Reaching a chosen strain normal to the plane in LiTl2Bi3Se6 (C2/m) by adjusting the biaxial strain in the (010) plane

At which biaxial strain in the (010) plane does LiTl2Bi3Se6 (C2/m) attain a strain normal to the plane of 0.656 %, within 0.100 %? PBE calculations in GPAW 26.7.0 address this. Runs are available at -1.5, -0.75, +0.75 and +1.5 % and at no intermediate values.

The first run, at +1.5 %, gives -0.895 %. Because a crystal that is stretched in a plane usually gets thinner across it, a result that is too low points to +0.75 % as the next setting. This run gives -0.455 %. The last step went the right way but not far enough, so -1.5 % is next. It gives 0.965 %. The linear estimate from the last two runs is about -1.01 %. At -0.75 %, nearest to it, the result is 0.474 %. Although the target of 0.656 % falls between the results for -1.5 % and -0.75 %, neither neighbouring setting is within the tolerance. The nearest result, 0.474 %, comes from -0.75 %. Interpolating linearly gives an estimate of about -1.03 %.